For Si6GeSn (P-42m), the pressure was sought at which the minimum direct gap equals 0.265 eV, within 0.007 eV. The answer was obtained from r2SCAN calculations in GPAW. The crystal structures had been relaxed with PBEsol before these calculations were made. Only 0, 1.5, 3 and 6 GPa are available as settings for these runs.

At 3 GPa, the first run gave 0.236 eV. Too low a value was obtained, and one run does not show which way to go. A second run at 6 GPa gave 0.174 eV.

A straight line through the last two results gives about 1.6 GPa for the target. The nearest available setting is 1.5 GPa, which gave 0.269 eV. With this result the target of 0.265 eV is reached within the tolerance, and the search was ended after three runs.